At which strain along [100] under uniaxial stress does the volume per atom of Ti2GeO6 (C222) come to 18.58 Å³, within 0.01 Å³? Calculations with rigid-ion Morse, run in LAMMPS, are used to settle this. Calculations are limited to a fixed set of settings, namely -1.2, 0, +1.2 and +2.4 %.

The initial run is made at 0 % and returns 18.47 Å³. The latest result is too low. The next setting is taken from the side indicated by the fact that stretching a crystal usually gives it more volume, so the search proceeds to +1.2 %, where the value is 18.53 Å³. Following a straight line through the previous two runs, the target should lie near +2.2 %. The nearest setting that can be used is +2.4 %, and it yields 18.58 Å³. The result is within the tolerance, so the workflow accepts it and stops the search.